Target: a volume per atom of 22.800 Å³ for Ge (diamond), within 0.009 Å³. I vary the strain along [001] under uniaxial stress and calculate with Tersoff, using LAMMPS 22 Jul 2025. The available settings are 0, +0.5, +1 and +1.5 %, and nothing in between.

I start at +1 %. It gives 22.745 Å³. Current result: too low. Because stretching a crystal usually gives it more volume, the next setting is +1.5 %. It gives 22.803 Å³. That is within the tolerance, so I stop here.